## Mean nearest-neighbour distance of Si5Sn3 (Cmm2) as a function of strain along [100] under uniaxial stress

PBEsol calculations with GPAW 26.7.0 locate the strain along [100] under uniaxial stress giving Si5Sn3 (Cmm2) a mean nearest-neighbour distance of 2.4769 Å (tolerance 0.0008 Å). The accessible settings are restricted to -2, -1, 0, +1 and +2 %.

At 0 %, the result is 2.4708 Å. The current value is too low, and stretching a crystal usually moves its atoms apart. The search therefore moves to +1 %, with 2.4739 Å. From a straight line through the last two points, the target lies near +2.0 %. The run at +2 %, closest to it, yields 2.4769 Å. This meets the target of 2.4769 Å within tolerance, ending the search after three runs.